Among 13 crystals of three elements, one with a longitudinal speed of sound of 7.71 km/s, within 0.20 km/s, is sought. Calculations with PBE in Quantum ESPRESSO 7.5 are run one candidate at a time. The candidates and their known mean atomic masses are listed below.

| candidate | structure | mean atomic mass (u) |
|---|---|---|
| Hf2CN | P4/mmm | 95.75 |
| InH2F | P4/mmm | 33.96 |
| ZrSiO4 | F-43m | 30.55 |
| HfPtSi | half-Heusler | 133.89 |
| Al4AsP3 | Amm2 | 34.47 |
| Si3SnC4 | P-43m | 31.38 |
| RbMgF3 | cubic perovskite | 33.35 |
| Sc2InN3 | I4/mmm | 41.13 |
| Sc4AlN5 | I4/mmm | 27.68 |
| TiTl2F6 | P-3m1 | 63.40 |
| Ta2OsMo | Heusler | 162.02 |
| LiScO2 | P-6m2 | 20.97 |
| LiHgO | P4/mmm | 74.51 |

We choose candidates using a trend in earlier results for crystals of three elements. In these, the longitudinal speed of sound is mostly lower when the mean atomic mass is higher. First, InH2F is calculated. The result is 4.95 km/s. The result is below the target. The next choice is LiScO2, with a lower mean atomic mass of 20.97 u. It gives 8.30 km/s. A straight line through the last two results puts the target at a mean atomic mass of about 23.26 u. Of the candidates left, Sc4AlN5 comes nearest, with 27.68 u. It gives 9.88 km/s. The result for Sc4AlN5 moved away from the target, against the rule of thumb. So the mean atomic mass is not all that counts. The search goes on. Since the value is too high, we move to a higher mean atomic mass. The candidate is RbMgF3 (33.35 u), which gives 5.51 km/s. This is under the target. Next is ZrSiO4, with a lower mean atomic mass of 30.55 u. The result is 7.78 km/s. ZrSiO4 meets the target with 7.78 km/s. This took five runs.